Dependence of the formation energy of In4Se3S (single layer) on share of Se replaced by Te

For In4Se3S (single layer), the share of Se replaced by Te is varied until the formation energy is within 0.01 eV/atom of -0.48 eV/atom. All runs use MACE-MPA-0 in MACE 0.3.16. The data set contains runs at 0, 33.3, 66.7 and 100 % and at no other settings.

Starting value: -0.53 eV/atom at 0 %. The search started at an end of the setting range. That run gave a value below the target, so the remaining candidates all lie on one side of it. 66.7 % is next and gives -0.44 eV/atom. The last two runs, joined by a straight line, give an estimate of 37 %. At 33.3 %, the nearest setting available, the result is -0.48 eV/atom. The result matches -0.48 eV/atom within the tolerance. The search ends after three runs.

All runs, in chronological order:

```json
[
  {"share replaced (%)": 0, "formation energy (eV/atom)": -0.53},
  {"share replaced (%)": 66.7, "formation energy (eV/atom)": -0.44},
  {"share replaced (%)": 33.3, "formation energy (eV/atom)": -0.48}
]
```